Biaxial strain in the (0001) plane as a route to a target density in Mn2HgIr4Ge (R-3m)

The question is at which biaxial strain in the (0001) plane the density of Mn2HgIr4Ge (R-3m) reaches 16.160 g/cm³, within 0.050 g/cm³. Calculations with PET-OMat-S in UPET 0.3.1 answer it. Calculations are available only at -3, -1.5, 0, +1.5 and +3 %, so the answer must be chosen from these settings.

In the first run, at +1.5 %, the value obtained is 15.685 g/cm³.

Because stretching a crystal usually lowers its density, a value that is too low calls for a move to −1.5 %. That setting gives 16.161 g/cm³. The target of 16.160 g/cm³ is thereby reached within the tolerance, after two runs in total.